Our target is a minimum direct gap of 2.349 eV for BaSrTi2O6 (R3m), with a tolerance of 0.008 eV. The setting we vary is the biaxial strain in the (0001) plane, and each run uses PBE in VASP. The workflow can run calculations only at -2.4, -1.6, -0.8 and 0 %.

The first run, at -2.4 %, gives 2.189 eV. Since the first run already sat at one end of the range and fell short, the search can only continue in one direction. The next run uses -1.6 % and returns 2.254 eV. Drawing a straight line through the last two results, we expect the target near -0.43 %. We run the closest available setting, -0.8 %, and get 2.308 eV. The linear estimate from the last two runs is about -0.19 %, so the next run is at 0 %, the nearest available setting. It gives 2.354 eV. Since this is close enough to 2.349 eV, within the tolerance, no further runs are needed. The search took four runs in total.